From 15 crystals of space group C2/m that contain oxygen, a crystal is to be identified whose band gap is 0.94 eV, within 0.10 eV. The band gap is obtained one candidate at a time from LDA calculations in FLEUR. The structures entering these calculations were taken from an earlier relaxation with r2SCAN.

The following table gives the mean atomic mass of all candidates, as known beforehand.

```json
[
  {"candidate": "AlInCu2O4", "mean atomic mass (u)": 42},
  {"candidate": "Ti3WO8", "mean atomic mass (u)": 38},
  {"candidate": "MgZn4O5", "mean atomic mass (u)": 37},
  {"candidate": "AlGaCu2O4", "mean atomic mass (u)": 36},
  {"candidate": "ScAlCu2O4", "mean atomic mass (u)": 33},
  {"candidate": "GaInO3", "mean atomic mass (u)": 47},
  {"candidate": "TiRu3O8", "mean atomic mass (u)": 40},
  {"candidate": "TiRuBi2O6", "mean atomic mass (u)": 66},
  {"candidate": "Si3CO8", "mean atomic mass (u)": 19},
  {"candidate": "MgMnO2", "mean atomic mass (u)": 28},
  {"candidate": "Cd2Ag3BiO6", "mean atomic mass (u)": 71},
  {"candidate": "ScInO3", "mean atomic mass (u)": 42},
  {"candidate": "SiGeSn2O8", "mean atomic mass (u)": 39},
  {"candidate": "ZrSi2GeO8", "mean atomic mass (u)": 29},
  {"candidate": "W2SiGeO8", "mean atomic mass (u)": 50}
]
```

Among crystals of space group C2/m that contain oxygen, the band gap has in earlier results mostly fallen as the mean atomic mass rises, and the search is guided accordingly.

The first crystal calculated is AlGaCu2O4, with a result of 1.44 eV.

To lower the result, the search moves to a higher mean atomic mass: AlInCu2O4, with 42 u, gives 0.95 eV.

The result matches the target of 0.94 eV within the tolerance, so this crystal is the one looked for, found after two runs.